### Tuning the minimum direct gap of AlP (zinc blende) by pressure

Calculations with PBEsol in GPAW were used to determine the pressure for which AlP (zinc blende) reaches a minimum direct gap of 3.27 eV, within 0.02 eV. Calculations are available only at 0, 1.5, 3 and 4.5 GPa, so the answer is limited to these settings.

The first run, at 3 GPa, gives 3.40 eV. As the result is too high and the direction is not yet known, a second run at 0 GPa followed, giving 3.12 eV. The last two runs, joined by a straight line, suggest roughly 1.6 GPa, and the nearest setting we could use, 1.5 GPa, yields 3.27 eV. This is within the tolerance, which ends the search after three runs.

A complete list of these runs, in the order in which they were made, is given in the table that follows.

| pressure (GPa) | minimum direct gap (eV) |
|---|---|
| 3 | 3.40 |
| 0 | 3.12 |
| 1.5 | 3.27 |